Dependence of the net spin moment per atom of FeCo (Cmmm) on the thickness of a film with (010) faces

The aim is to find the thickness of a film with (010) faces at which the net spin moment per atom of FeCo (Cmmm) reaches 2.193 μB, within 0.004 μB. Calculations with PBEsol in GPAW 26.7.0 are used to answer this. Calculations are available only at the settings 4, 8, 12 and 16 Å.

The first run, at 12 Å, gives 2.203 μB. A second point is needed, as the value is too high but one run cannot show which way to go. At 16 Å, the result is 2.194 μB. This meets the target of 2.193 μB within the tolerance, and the search concludes after two runs.